# Screening crystals that contain nickel by net spin moment per atom

This search runs through 10 crystals that contain nickel, one calculation at a time, until one has a net spin moment per atom of 0.506 μB, within 0.020 μB. All calculations use PBE in VASP. The starting point is the mean nearest-neighbour distance of each candidate, which earlier calculations have already supplied:

```
candidate      structure  mean nearest-neighbour distance (Å)
GdNiSb      half-Heusler                                2.775
Sr3Ni2O5            Immm                                2.119
CrNiC2O6             R-3                                1.465
NiCuS2             P-6m2                                2.178
Co2NiSn2S2          C2/m                                2.327
La2NiO4             Cmce                                2.170
Ni2CuTeO6             R3                                2.002
AlNi6Ge           P4/mmm                                2.526
Na4MnNiCl8          P2/m                                2.572
CoNiB2            P4/mmm                                2.150
```

In earlier results for crystals that contain nickel, the mean nearest-neighbour distance and the net spin moment per atom have mostly risen together, so that a larger mean nearest-neighbour distance meant a larger net spin moment per atom. The search follows this trend.

1. First in line is Sr3Ni2O5, with a result of 0.081 μB.
2. Since the value falls short, the search moves to Co2NiSn2S2, whose mean nearest-neighbour distance of 2.327 Å is larger. It gives 0.228 μB.
3. Following a straight line through the latest pair of results gives a mean nearest-neighbour distance of about 2.720 Å. At 2.775 Å, GdNiSb is the closest candidate left, and it gives 2.333 μB.
4. A linear estimate from the two latest results suggests a mean nearest-neighbour distance of roughly 2.386 Å. Among those not yet tried, AlNi6Ge is nearest, with 2.526 Å. Its result is 0.112 μB.
5. Joining the last two results with a straight line points to a mean nearest-neighbour distance near 2.570 Å. The closest remaining candidate is Na4MnNiCl8, at 2.572 Å, which yields 0.500 μB.

This is close enough to the target of 0.506 μB, so this crystal is the one the search was looking for, found after five runs.